The change in volume per atom of Ca2CuSbO4 (P4/mmm) depends on the pressure. The aim is a value of -5.36 %, within 0.50 %. The runs use PBE in VASP. Calculations are available only at 5, 10, 15 and 20 GPa.

A first calculation at 15 GPa yields -12.82 %.

This is below the target. A second point is needed to see the trend. At 20 GPa the value is -15.59 %.

By a straight line through the last two results, the target lies at about 1.5 GPa. Of the available settings, 5 GPa is nearest. It yields -5.37 %.

This value is close enough to the target. The search is complete.